# Finding the strain along [100] under uniaxial stress that gives TiNbSi4 (F222) a wanted density

At which strain along [100] under uniaxial stress does the density of TiNbSi4 (F222) reach 5.030 g/cm³, within 0.006 g/cm³? This is answered with PBEsol calculations in VASP. The calculations are limited to -1.6, -0.8, 0, +0.8 and +1.6 %, and no other settings are possible.

The first run, at 0 %, gives 4.972 g/cm³. So far the result is too low. From physics we know that stretching a crystal usually lowers its density. Following that, the next run is at −0.8 %, which gives 5.001 g/cm³.

The linear estimate from the last two runs is about −1.60 %. The nearest setting that can be used is −1.6 %. It gives 5.029 g/cm³. That is close enough to the target 5.030 g/cm³, and the search ends after three runs.